Which of 10 sheets that contain bromine has an electron affinity of 4.925 eV, within 0.090 eV? Candidates are calculated one at a time with PBEsol in SIESTA 5.4.2. Mean nearest-neighbour distances for each candidate, from earlier calculations:

| candidate | mean nearest-neighbour distance (Å) |
|---|---|
| LiAlBr4 | 2.5287 |
| Mg4I5Br3 | 2.7975 |
| Mg4I3Br5 | 2.7519 |
| ZrBrN | 2.3414 |
| BiBr3 | 2.8887 |
| Re3Te2Se2Br | 2.5800 |
| SnBrN | 2.3569 |
| SnPbI2Br2 | 3.0736 |
| Zn2Br3Cl | 2.5589 |
| CrCoS2Br2 | 2.3197 |

Earlier results for sheets that contain bromine show that those with a larger mean nearest-neighbour distance mostly have a smaller electron affinity. This guides the choice among the candidates. For Mg4I3Br5, the first candidate, the calculated electron affinity is 2.416 eV. Below target, so the next pick is CrCoS2Br2, whose mean nearest-neighbour distance, 2.3197 Å, is smaller. Result: 5.393 eV. The linear estimate from the last two results is a mean nearest-neighbour distance of about 2.3876 Å. Of the crystals left, SnBrN, at 2.3569 Å, is nearest, and it gives 4.917 eV. This is the crystal we were looking for, so the search stops here.